Search of crystals that contain strontium for a wanted longitudinal speed of sound

For 11 crystals that contain strontium, the aim was to find one with a longitudinal speed of sound of 5.5 km/s, within 0.2 km/s. The longitudinal speed of sound was obtained one candidate at a time, with PBEsol in VASP. The table below gives the mean nearest-neighbour distance for each candidate, as obtained in earlier calculations.

```
candidate                  mean nearest-neighbour distance (Å)
Sr4Te3Se (Pm-3m)                                         3.262
SrMgFeH6 (F-43m)                                         1.775
Sr2CaO3 (P-3m1)                                          2.494
SrHCl (P6_3/mmc)                                         2.602
CsSr2AsI2 (P-6m2)                                        3.346
Sr3CdO4 (Pm-3m)                                          2.517
Ba4Sr2H3N3 (C2/m)                                        2.648
BaSr2Ti3O9 (P-3m1)                                       2.118
SrZnNF (P4/nmm)                                          2.273
SrZrO3 (cubic perovskite)                                2.238
SrHg2 (P6/mmm)                                           3.072
```

The candidates were chosen with the help of earlier results for crystals that contain strontium, in which a larger mean nearest-neighbour distance mostly goes together with a lower longitudinal speed of sound. A value of 2.5 km/s was obtained for SrHg2, the first candidate. To bring the result up, SrZrO3 was taken next, as its mean nearest-neighbour distance of 2.238 Å is smaller. It gave 7.4 km/s. A straight line through the last two results puts the target at a mean nearest-neighbour distance of about 2.561 Å. Of the candidates left, SrHCl comes nearest (2.602 Å), and it gave 4.5 km/s. The last two results, joined by a straight line, reach the target at a mean nearest-neighbour distance of about 2.476 Å. The candidate nearest to this, Sr2CaO3 (2.494 Å), gave 6.3 km/s. A linear estimate from the last two results places the target at a mean nearest-neighbour distance of about 2.542 Å. The nearest remaining candidate is Sr3CdO4, at 2.517 Å, which gave 5.6 km/s. This crystal is therefore the one that was looked for, and the search was ended there.